The target is a lattice parameter c of 12.0781 Å ± 0.0100 Å for Ba3Ti2TaO9 (P4/mmm). The required pressure is found from PBE runs in SIESTA. The accessible settings are restricted to 0, 3, 6 and 9 GPa.

The first run, at 0 GPa, gives 12.2413 Å. Because pressure usually shortens the lattice parameters, a value that is too high points to 6 GPa. It gives 12.0760 Å. The result lies within tolerance, so the search stops after two runs. Interpolated, the setting for exactly 12.0781 Å is about 5.92 GPa.